Target: a density of 5.33 g/cm³ within 0.50 g/cm³. Candidates: 14 crystals of two elements. Calculations: MACE-MPA-0, MACE, one at a time.

The table gives the known mean atomic mass of each candidate.

```
candidate   structure  mean atomic mass (u)
LaSn4            Cmcm                 122.8
NbSi             Cmmm                  60.5
TaP4             C2/c                  61.0
GdSn3      Cu3Au type                 128.3
TaCl4          P4/mcc                  64.5
K3Sb            Fm-3m                  59.8
TiSe2            Pbcn                  68.6
VCu3         P6_3/mmc                  60.4
Si3As4          Fd-3m                  54.8
Re2Si        P6_3/mmc                 133.5
Ge7Sn5             Cm                  91.8
Ni3Si      Cu3Au type                  51.0
Au3Pt      Cu3Au type                 196.5
Al12Mo           Im-3                  32.3
```

Trend for crystals of two elements from earlier results: higher mean atomic mass, mostly higher density. The candidates are chosen accordingly.

Starting with Au3Pt, the density comes out as 18.74 g/cm³. Too high. Next candidate, lower in mean atomic mass: TaCl4 (64.5 u), with 3.77 g/cm³. A straight line through the last two results puts the target at a mean atomic mass of about 78.3 u. Nearest among those left: TiSe2 (68.6 u), which gives 5.09 g/cm³. This meets the target of 5.33 g/cm³, so the search ends with this crystal.